# Elastic constant C13 as a selection criterion for crystals that contain silver

Among 14 crystals that contain silver, which one has an elastic constant C13 of 179.2 GPa, to within 4.0 GPa? Candidates are calculated one after the other with MACE-MPA-0 in MACE 0.3.16.

The formation energy of each candidate is known from earlier calculations and is listed below.

```
candidate     structure  formation energy (eV/atom)
Li2Ag               R3m                     -0.1145
HfAg2PbO4         P-3m1                     -1.4471
KAg3O2            P-3m1                     -0.4406
Cu3Ag3Sn2          R-3m                      0.0683
Ta2Ag         CdI2 type                      0.3663
Mn3Al5Ag2        P4/mmm                     -0.1902
In2Cu2Ag2Au3       P3m1                     -0.0509
Al2CuAg          P4/mmm                     -0.0946
AgRu3            P4/mmm                      0.3577
GdAg3Si2         P6/mmm                     -0.0824
AgW3               R-3m                      0.4743
Co8Ag3Ir3          P3m1                      0.2228
AgRh3            P4/mmm                      0.1487
InNi2AgSb          P3m1                     -0.1052
```

The selection of candidates is guided by earlier results for crystals that contain silver, in which a higher formation energy mostly goes with a higher elastic constant C13.

1. Starting with In2Cu2Ag2Au3, the result obtained is 72.5 GPa.
2. Since the result falls short of the target, the next candidate should have a higher formation energy. AgW3, at 0.4743 eV/atom, is selected and yields 181.9 GPa.

The value agrees with the target of 179.2 GPa within the tolerance, so this crystal is the one being looked for.